On the share of S replaced by Se required for a chosen maximum zone-centre vibration frequency in PbS (rock salt)

At which share of S replaced by Se does the maximum zone-centre vibration frequency of PbS (rock salt) reach 106 cm⁻¹, within 2 cm⁻¹? Calculations with PBE in CP2K 2026.2 are used to find out. Only the settings 0, 25, 50, 75 and 100 % can be computed.

The first run, at 100 %, gives 84 cm⁻¹. A value too low at the extreme setting leaves settings on one side only. Of these, 75 % comes next. Its result is 91 cm⁻¹.

By a linear estimate from the two most recent runs, the target lies at about 21 %. At 25 %, the nearest available setting, the result is 106 cm⁻¹. With the target at 106 cm⁻¹, the result falls within the tolerance. The search therefore stops.

The following table summarises each run in turn, from first to last.

| share replaced (%) | max. vibration at Γ (cm⁻¹) |
|---|---|
| 100 | 84 |
| 75 | 91 |
| 25 | 106 |